Which of 12 films that contain nickel has a net spin moment per atom of 1.090 μB, within a tolerance of 0.060 μB? To answer this, the net spin moment per atom of individual candidates is calculated in turn with vdW-DF2 in SIESTA. Structural relaxation had been carried out beforehand with PBEsol, and the resulting structures were used without further change.

For each candidate, the density of states near the Fermi level has been determined in previous calculations, as summarised in the table below.

```
candidate        crystal structure                     film  DOS within 0.2 eV of the Fermi level (states/eV per atom)
NiPd(10-10)                   R-3m                    4.6 Å                                                      1.530
Co2Ni(0001)              CdI2 type                   12.0 Å                                                      1.165
MnNi(110)                CsCl type                    8.1 Å                                                      0.560
Co4Ni(100)                    C2/m                    7.1 Å                                                      1.099
Ni3Cu2(0001)                     –  10 Å, Cu at the surface                                                      1.214
CoNiPd(11-20)                 P3m1                    5.2 Å                                                      1.157
Fe3Ni2(0001)                  R-3m                    4.0 Å                                                      1.125
Fe2CoNi(110)                  Pmmm                    4.0 Å                                                      1.009
MnFe2NiPt2(110)             P4/mmm                    3.8 Å                                                      0.829
Co3Ni2Ru(11-20)               P3m1                    7.6 Å                                                      1.391
Ni3Au2(0001)                     –  10 Å, Au at the surface                                                      1.242
Co2Ni3(0001)                     –  10 Å, Co at the surface                                                      1.356
```

The choice of candidates draws on earlier results for films that contain nickel, which indicate that a higher density of states near the Fermi level mostly goes together with a smaller net spin moment per atom.

Starting with Fe2CoNi(110), the calculated net spin moment per atom is 1.948 μB.

To lower the result, a candidate with a higher density of states near the Fermi level is selected, namely Co2Ni3(0001) (1.356 states/eV per atom). It yields 1.074 μB.

The result matches the target of 1.090 μB within the tolerance, so this crystal is identified as the one sought.